The formation energy of crystals that contain lead and a search for a target value

The question here is which of 13 crystals that contain lead has a formation energy of -2.421 eV/atom, within 0.100 eV/atom. The formation energy is calculated one candidate at a time with PBE in Quantum ESPRESSO 7.5.

The mean atomic mass of each candidate is already known and is listed in the table below.

```
candidate           mean atomic mass (u)
ZrAl2PbO6 (P-3m1)                   44.8
Ba3PbS2O10 (Cm)                     52.7
Cd2Pb2Te2SeS (P1)                  125.7
Li2MgPb (P6_3/mmc)                  61.3
CdPb5Te6 (C2/m)                    159.5
Ge3Sn4Pb3 (Imm2)                   131.4
TiAl2PbO6 (P-3m1)                   40.5
HgPb3Te4 (R-3m)                    166.6
CdPbTeSe (R3m)                     131.5
TiMoPb2O6 (Fm-3m)                   65.4
SnPbSeS (R3m)                      109.2
Ge3Pb3C2 (R3m)                     107.9
BaTi2PbO6 (P4mm)                    53.6
```

Earlier results for crystals that contain lead show that those with a higher mean atomic mass mostly also have a higher formation energy. This was used to guide the choice of candidates.

Starting with CdPbTeSe, the formation energy comes out as -0.416 eV/atom. The value is too high. The next choice is therefore Ba3PbS2O10, which has a lower mean atomic mass of 52.7 u, and its result is -2.119 eV/atom. This is too high, so the next candidate has a lower mean atomic mass: TiAl2PbO6, with 40.5 u. It gives -2.326 eV/atom. This result is close enough to the target of -2.421 eV/atom, so the search ends with this crystal after three runs.